This section describes a search among 8 crystals of four elements for a Debye temperature of 458 K, with a tolerance of 9 K. Calculations are performed with MACE-MPA-0 in MACE, one candidate at a time. The following table gives the known mean atomic mass of every candidate.

| candidate | structure | mean atomic mass (u) |
|---|---|---|
| NaLiNb2O6 | Cmmm | 31 |
| AlGa3In4O12 | R3 | 44 |
| ZrTiPb2O6 | Pmm2 | 65 |
| AlRuBi2O6 | R-3 | 64 |
| Hf2TiSi3O12 | P2 | 38 |
| ZnGaCuIr | I-4m2 | 98 |
| Sr3HfSnO7 | I4mm | 56 |
| KNa7B4O10 | P1 | 18 |

For crystals of four elements, it is known from earlier results that a higher mean atomic mass is mostly accompanied by a lower Debye temperature. This trend is used to select the next candidate. The calculation of AlGa3In4O12 is carried out first and gives 505 K. A higher mean atomic mass is sought in the next candidate because the last result lies above the target. This leads to AlRuBi2O6, with 64 u, which gives 335 K. From the last two results, a linear estimate points to a mean atomic mass of roughly 50 u. Among those left, Sr3HfSnO7 is closest with 56 u. It returns 464 K. The target is met by Sr3HfSnO7, with a value of 464 K. The search required three runs.